**Which of the platinum-doped crystals has the wanted change in volume per atom**

From 12 platinum-doped crystals, find one with a change in volume per atom of 0.926 %, to within 0.100 %. Candidates are calculated singly with PET-OMAD-S in UPET.

Earlier calculations give the following values of distance to the site's neighbours for the candidates.

| candidate | crystal structure | defect | mean distance to neighbours (Å) |
|---|---|---|---|
| ScCu2 | I4/mmm | Pt-doped, cell of 27 atoms | 2.72 |
| Cu | fcc | Pt-doped, cell of 27 atoms | 2.57 |
| LiBeCuIr | F-43m | Pt-doped, cell of 32 atoms | 2.40 |
| AgAuPd2 | P2/m | Pt-doped, cell of 32 atoms | 2.80 |
| SrPd2As2 | P4/mmm | Pt-doped, cell of 30 atoms | 2.56 |
| Y2CoAgSb2 | R3m | Pt-doped, cell of 24 atoms | 2.82 |
| NiSi | Pmmn | Pt-doped, cell of 32 atoms | 2.55 |
| Mg5Au | R32 | Pt-doped, cell of 24 atoms | 2.97 |
| CuH | wurtzite | Pt-doped, cell of 36 atoms | 1.78 |
| TiAlRu2 | Heusler | Pt-doped, cell of 32 atoms | 2.65 |
| Li2NbOsO6 | R3 | Pt-doped, cell of 40 atoms | 2.04 |
| ZnPd | P4/mmm | Pt-doped, cell of 32 atoms | 2.71 |

For platinum-doped crystals, earlier results suggest that a larger distance to the site's neighbours mostly comes with a smaller change in volume per atom. The candidates are picked with this in mind.

The search begins with Pt-doped ZnPd, which gives 0.122 %. That is too low, so a crystal with a smaller distance to the site's neighbours comes next: Pt-doped LiBeCuIr, with a distance to the site's neighbours of 2.40 Å. It gives 0.976 %. That matches the target of 0.926 %, and the search stops after two runs.